We looked for a crystal with a band gap of 2.85 eV, within 0.06 eV, among 10 crystals that contain gallium. Each candidate was calculated in turn with PBE0 in VASP.

Already known for all candidates was the mean atomic mass, as shown in the following table.

| candidate | mean atomic mass (u) |
|---|---|
| Al2GaP3 (P3m1) | 36 |
| GaAs (zinc blende) | 72 |
| Ga3BAs4 (Amm2) | 65 |
| GaSe (P6_3/mmc) | 74 |
| GaSb (zinc blende) | 96 |
| GaN (zinc blende) | 42 |
| Ga3AsP2 (Imm2) | 58 |
| GaSb (I-4m2) | 96 |
| GaAl3As4 (Amm2) | 56 |
| Ga3BAs4 (Pmm2) | 65 |

The selection was guided by earlier results for crystals that contain gallium, in which the band gap was mostly smaller where the mean atomic mass was higher.

A first calculation, for GaSb (zinc blende), gave a band gap of 1.45 eV. The result fell short of the target, and a candidate with a lower mean atomic mass was chosen, GaAs at 72 u. This gave 1.98 eV. As the value was below the target, Ga3AsP2 was calculated next, having a lower mean atomic mass, 58 u. It gave 2.85 eV. This crystal was therefore the one sought, and the search ended after three runs.